This search looks for the biaxial strain in the (001) plane that brings the volume per atom of YScGa2O6 (P2_1/c) to 11.89 Å³ within 0.01 Å³. All runs use SevenNet-0 in SevenNet. The available settings are -3, -2, -1 and 0 %, and runs at settings in between are not possible.

A first run at 0 % comes out at 12.13 Å³. Our value at this stage is too high, and stretching a crystal usually gives it more volume. The next setting is therefore -1 %, with a result of 12.04 Å³. From the last two runs, a straight line puts the target at about -2.7 %. Closest to that is -3 %, with a result of 11.89 Å³. This lies within the tolerance, so the search ends here.